At which biaxial strain in the (001) plane does the magnetocrystalline anisotropy energy of AlCo3 (Cu3Au type) reach 0.026 meV/atom, within 0.001 meV/atom? We answer this with PBEsol calculations in GPAW. We can only run the calculation at the following settings: -1.5, 0, +1.5 and +3 %.

The first run, at 0 %, gives 0.000 meV/atom. The result falls short of the target. To see which way to go, we make a second run at -1.5 %, giving -0.034 meV/atom. Fitting a straight line through the last two results gives about +1.1 %. The next run is at +1.5 %, as close as we can get, and it gives 0.023 meV/atom. The last step went the right way but not far enough, so we go further, to +3 %. This gives 0.025 meV/atom. Since this lies within the tolerance, we stop here.

For reference, all of these runs are collected here in the order they were carried out.

| strain (%) | magnetic anisotropy, positive for an easy axis (meV/atom) |
|---|---|
| 0 | 0.000 |
| -1.5 | -0.034 |
| 1.5 | 0.023 |
| 3 | 0.025 |